**Selecting among crystals of space group P2/m that contain niobium by mean nearest-neighbour distance**

We seek, among 16 crystals of space group P2/m that contain niobium, a crystal whose mean nearest-neighbour distance is 2.8091 Å, to within 0.0300 Å. Candidates are calculated one after another with MACE-MPA-0 in MACE 0.3.16. The following table gives the known mean atomic mass of each candidate.

| candidate | mean atomic mass (u) |
|---|---|
| Ti3NbO8 | 30.4 |
| TaNb7N8 | 59.0 |
| Nb2VRe | 105.7 |
| TaNbMo2 | 116.4 |
| HfNb2MoN4 | 64.5 |
| TiNb3 | 81.6 |
| NaLiNb2N4 | 34.0 |
| NbWMo2 | 117.2 |
| NbMo | 94.4 |
| Zr2HfNbO8 | 48.5 |
| TiTaNb2C4 | 57.8 |
| Nb3WO8 | 49.2 |
| TaNb2Re | 138.2 |
| TaNbW2 | 160.4 |
| TaNbS5 | 62.0 |
| ZrHfNb2O8 | 48.6 |

The choice is guided by a trend seen in earlier results for crystals of space group P2/m that contain niobium. In these, the mean nearest-neighbour distance is mostly larger where the mean atomic mass is higher.

The first candidate is NbMo. Its mean nearest-neighbour distance comes out as 2.7523 Å. The next candidate, Nb2VRe, has a higher mean atomic mass of 105.7 u, since the last result was too low. It gives 2.7136 Å. Against the rule of thumb, Nb2VRe lies further from the target than before. The mean atomic mass is therefore not the only influence. The search goes on. Since the value is too low, the next candidate should have a higher mean atomic mass. For NbWMo2 (117.2 u), the result is 2.7537 Å. The straight line through the previous two results points to a mean atomic mass of about 133.1 u. The nearest candidate left is TaNb2Re, whose mean atomic mass is 138.2 u. The result is 2.7511 Å. With TaNb2Re, the search moves away from the target. The mean atomic mass clearly does not account for everything. We proceed nonetheless. Since the value is too low, the next candidate should have a higher mean atomic mass. For TaNbW2 (160.4 u), the result is 2.8014 Å. This meets the target of 2.8091 Å within the tolerance. The crystal sought has been found after five runs.